## The minimum direct gap of InN (zinc blende) as a function of the thickness of a film with (110) faces

To determine the thickness of a film with (110) faces at which InN (zinc blende) attains a minimum direct gap of 0.68 eV, within 0.01 eV, a series of PBE+D3(BJ) calculations was carried out in CP2K. The atomic positions and cell shapes had been optimized beforehand with PBEsol. Calculations are available only at 5.3, 7.1, 8.8 and 10.6 Å, so the search is confined to these settings.

The first calculation, at 10.6 Å, gives 0.48 eV.

With the first run placed at one end of the range of settings and its result too low, the remaining candidates all lay on one side, and the following run, at 7.1 Å, gave 0.68 eV. This is close enough to the target of 0.68 eV, and the search ended after two runs.